The task is to determine at which biaxial strain in the (0001) plane the mean nearest-neighbour distance of ScAlN2 (R-3m) comes to 2.0909 Å within 0.0020 Å. Each run is a PBEsol calculation in VASP 6.6.1. Runs are available only at -1.6, -0.8, 0, +0.8 and +1.6 %, and no intermediate settings may be used.

At +1.6 %, the starting point, the result is 2.1315 Å. So far the value is too high. Since stretching a crystal usually moves its atoms apart, the next setting should lie on the side that corrects this, and we therefore try +0.8 %, which gives 2.1213 Å.

From a linear estimate through the last two runs, the target should lie near -1.58 %. The closest setting on offer is -1.6 %, which gives 2.0909 Å. That is close enough to 2.0909 Å to meet the tolerance, and the search is therefore finished.